Calculations with PBEsol+D3, carried out in SIESTA 5.4.2, are used to find the biaxial strain in the (001) plane at which BeO (P4_2/mnm) has a strain normal to the plane of -0.4 %, to within 0.1 %. At settings other than -2, -1, +1 and +2 %, no runs could be done.

The search begins at +2 %, where the result is -0.8 %. The current result is too low, and a crystal that is stretched in a plane usually gets thinner across it. This fixes the side on which the next setting is chosen. At -1 % the calculation gives 0.5 %. By a linear estimate based on the last two runs, the target lies at about +1.1 %. The next run is therefore at +1 %, with the result -0.4 %. With this value the tolerance is met, and the search is complete.